# Longitudinal speed of sound as a selection criterion for crystals of two elements

From a set of 11 crystals of two elements, a crystal with a longitudinal speed of sound of 5.80 km/s is sought, with a tolerance of 0.09 km/s. The longitudinal speed of sound is computed for one candidate at a time using PBEsol in VASP 6.6.1. Each candidate is listed below together with its mean atomic mass, which is already known.

| candidate | mean atomic mass (u) |
|---|---|
| Y2Se3 (P-3m1) | 82.95 |
| CaSi2 (P4_132) | 32.08 |
| SnF2 (fluorite) | 52.24 |
| LiCl (rock salt) | 21.20 |
| AlCu (NiAs type) | 45.26 |
| AlNi (P4/mmm) | 42.84 |
| TaFe3 (Fm-3m) | 87.12 |
| WN (wurtzite) | 98.92 |
| LaY (P4/mmm) | 113.91 |
| Gd2O3 (P-3m1) | 72.50 |
| FeCu (P4/mmm) | 59.70 |

Among crystals of two elements, a higher mean atomic mass has mostly been found together with a lower longitudinal speed of sound in earlier results, and the search is directed accordingly.

The first candidate is AlNi, whose longitudinal speed of sound comes out as 6.78 km/s. The value lies above the target. The search therefore moves to Gd2O3, whose mean atomic mass of 72.50 u is higher, and obtains 4.92 km/s. On a linear estimate from the last two results, the target corresponds to a mean atomic mass of about 58.47 u. The candidate nearest to this is FeCu, at 59.70 u, and the calculation gives 5.37 km/s. From the last two results, a linear estimate indicates a mean atomic mass of approximately 47.47 u. The next candidate is therefore AlCu (45.26 u), with the result 5.84 km/s. This crystal is therefore the one sought, and the search ends after four runs.